# Screening crystals of space group P3m1 that contain nitrogen for a set minimum direct gap

We have 12 crystals of space group P3m1 that contain nitrogen and want one with a minimum direct gap of 0.685 eV, give or take 0.070 eV. Each candidate gets its own PBE calculation in CP2K 2026.2. A prior relaxation with r2SCAN fixes the crystal structures used here.

We already know the mean atomic mass for all candidates. Here are the values.

```json
[
  {"candidate": "Al2In3BN6", "mean atomic mass (u)": 41},
  {"candidate": "Y3Al2BN6", "mean atomic mass (u)": 35},
  {"candidate": "Ga2InBN4", "mean atomic mass (u)": 40},
  {"candidate": "GaInBN3", "mean atomic mass (u)": 40},
  {"candidate": "YGaBN3", "mean atomic mass (u)": 35},
  {"candidate": "AlB2PN2", "mean atomic mass (u)": 18},
  {"candidate": "Al3Ga5N8", "mean atomic mass (u)": 34},
  {"candidate": "Ga5In3N8", "mean atomic mass (u)": 50},
  {"candidate": "Al2InBN4", "mean atomic mass (u)": 29},
  {"candidate": "AlGaBN3", "mean atomic mass (u)": 25},
  {"candidate": "Sc2InBN4", "mean atomic mass (u)": 34},
  {"candidate": "Sc3Ga5N8", "mean atomic mass (u)": 37}
]
```

Earlier results for crystals of space group P3m1 that contain nitrogen show that those with a higher mean atomic mass mostly have a smaller minimum direct gap. This trend guides the choice of candidates.

The first candidate is Y3Al2BN6, and its minimum direct gap comes out at 1.984 eV. Too high. We turn to Ga5In3N8, whose mean atomic mass is higher at 50 u, and obtain 0.431 eV. That is too low, so we pick a crystal with a lower mean atomic mass: Al2In3BN6, with 41 u. It gives 0.640 eV. This crystal fits the target, and the search finishes after three runs.